We look for the biaxial strain in the (001) plane at which Al2Ga3InN6 (P-4m2) has a density of 5.25 g/cm³ (to within 0.01 g/cm³), using PBE in VASP. Runs can be performed at -1.5, 0, +1.5 and +3 %, but not at any intermediate setting.

At +3 %, the first result is 5.19 g/cm³.

So far the value is too low. We know that stretching a crystal usually lowers its density, so the search continues with +1.5 % and obtains 5.25 g/cm³. This matches the target of 5.25 g/cm³ within the tolerance, so the search ends.